## Screening crystals of space group Cmmm for a prescribed density

We search 15 crystals of space group Cmmm for a density of 6.5 g/cm³, allowing a tolerance of 0.5 g/cm³. Each candidate is treated individually with VASP 6.6.1 at the r2SCAN level. The mean atomic mass of each candidate, already known, is listed below.

| candidate | mean atomic mass (u) |
|---|---|
| LiTi3O4 | 27 |
| TiW7 | 167 |
| LaWB4 | 61 |
| WMoSi4 | 65 |
| Sc2AlInN4 | 36 |
| TaW7 | 183 |
| Ba2SrTi3O9 | 43 |
| RbNb2O5 | 44 |
| La4NiO8 | 57 |
| RuGeO4 | 40 |
| Al3Pd5 | 77 |
| Mg3ZnSe4 | 57 |
| MoSiGe | 66 |
| BaCr3O4 | 45 |
| La2LuAl3O9 | 45 |

The choice of the next candidate is informed by earlier results for crystals of space group Cmmm, in which the density tends to be higher where the mean atomic mass is higher.

We begin with Sc2AlInN4, for which the density comes out as 5.4 g/cm³. The result being too low, the search proceeds to BaCr3O4, whose mean atomic mass of 45 u is higher. It returns 4.7 g/cm³. The result for BaCr3O4 moved away from the target, contrary to the rule of thumb, indicating that the mean atomic mass is not the only factor. The search continues. With the result too low, WMoSi4 is selected for its higher mean atomic mass (65 u). Its calculated value is 8.1 g/cm³. This result is too high, so a crystal with a lower mean atomic mass is chosen next: La4NiO8, with a mean atomic mass of 57 u. It gives 6.9 g/cm³. With this result, the desired crystal has been found after four runs in total.